### Screening crystals of four elements by formation energy

The task is to find which of 13 crystals of four elements has a formation energy of −2.555 eV/atom, within 0.030 eV/atom. The formation energy is calculated for one candidate at a time, with PBE+U in VASP. Each candidate's mean atomic mass is given in the following table.

```
candidate,structure,mean atomic mass (u)
Li4Cr3AlO8,C2,21.17
CaNi2Pb2O7,Cmc2_1,56.99
MgZnFe10O16,Cm,32.29
Li2V2CdO7,I4/mmm,28.35
Mn2Cr2Bi2O9,Pbam,51.72
Cs3Rb3CoO4,P6_3mc,70.73
KV4Co3O12,R-3,30.58
Be3Fe8CoO16,P-4m2,28.17
Cs2MnGe3O9,P6_3/m,45.51
NaNiW2O8,P-3m1,48.11
MnCdSiO5,C2/c,34.43
MnIn2FeO6,P2_1/c,43.64
Zn2InFeO5,P6_3/mmc,42.38
```

Earlier results cover crystals of four elements. In them, a higher formation energy usually accompanies a higher mean atomic mass. That trend guides which candidate comes next.

The search starts with Be3Fe8CoO16. The result is −1.876 eV/atom.

That is too high. The next candidate has a lower mean atomic mass. It is Li4Cr3AlO8, with a mean atomic mass of 21.17 u. It gives −2.574 eV/atom.

It matches the target of −2.555 eV/atom. The search stops after two runs.